Goal: find the share of P replaced by As at which the volume per atom of EuZn2P2 (P-3m1) reaches 20.2 Å³, within 0.1 Å³. Calculations with MACE-MPA-0 in MACE. We can compute at 0, 16.7, 66.7, 83.3 and 100 %, and at no setting in between.

Starting at 66.7 %: 21.4 Å³. The value is above target. To find the direction, a second run at 83.3 % gives 21.7 Å³.

The last two runs put the target at about 0 % on a straight line. The closest setting, 0 %, gives 19.8 Å³. Straight-line estimate: 18 %. Next run at 16.7 %, the nearest available, returns 20.2 Å³. That meets the target of 20.2 Å³ within tolerance. Search closed after four runs.